The question is which of 10 crystals that contain lead reaches an elastic constant C11 of 342.2 GPa, within 10.0 GPa. I compute the candidates one by one with LDA in VASP.

For each candidate, the mean nearest-neighbour distance is available from earlier calculations:

```
candidate,structure,mean nearest-neighbour distance (Å)
BaPbO3,cubic perovskite,2.30
Cs2SnPbI6,P4/m,3.22
PbTiO3,cubic perovskite,2.11
Pb5SeS4,I4/mmm,2.92
PbClF,P4/nmm,2.67
Pb2SeS,R-3m,2.96
BePbN2,I-42d,1.88
Sr2ZrPbO6,P4/mmm,2.22
SrZr2PbO6,Fm-3m,2.22
CdPbTeSe,R3m,2.92
```

Among crystals that contain lead, those with a larger mean nearest-neighbour distance have mostly shown a lower elastic constant C11 in earlier results. I relied on this when selecting candidates.

Starting with Pb5SeS4, I obtain an elastic constant C11 of 105.0 GPa.

Too low, so next comes PbTiO3 with a smaller mean nearest-neighbour distance of 2.11 Å, giving 347.4 GPa.

So this crystal is the one I was looking for, found after two runs.